## Tuning the bulk modulus of GaB2PN2 (I-4m2) by biaxial strain in the (001) plane

Sought: the biaxial strain in the (001) plane at which GaB2PN2 (I-4m2) has a bulk modulus of 178.28 GPa, within 2.00 GPa. Calculated with PBEsol in Quantum ESPRESSO 7.5. The settings open to calculation are 0, +1.2, +2.4 and +3.6 %, and no others.

A first run at 0 % yields 213.53 GPa. Run one, at the limit of the range, gave too high a value, which leaves the settings on one side. Of these, +2.4 % is next and yields 188.76 GPa. Taking the last two runs as a straight line, the target falls at about +3.4 %. The closest setting available, +3.6 %, yields 177.44 GPa. This meets the target within the tolerance. The search ends after three runs.